This memo records a search for the biaxial strain in the (0001) plane at which MgGeN2 (P3m1) has a band gap of 1.45 eV, within 0.02 eV, using HSE06 in VASP. Before these calculations, all structures had been relaxed with PBEsol. Runs are available only at the following settings: -0.8, 0, +0.8 and +1.6 %.

The search starts at +0.8 %, which gives 1.35 eV.

Too low. To establish the direction, the next run is at +1.6 %, which gives 1.25 eV.

Drawing a straight line through the last two points puts the target near 0.00 %. The run at 0 %, the closest available setting, gives 1.45 eV.

The target of 1.45 eV is met at 0 %, with 1.45 eV.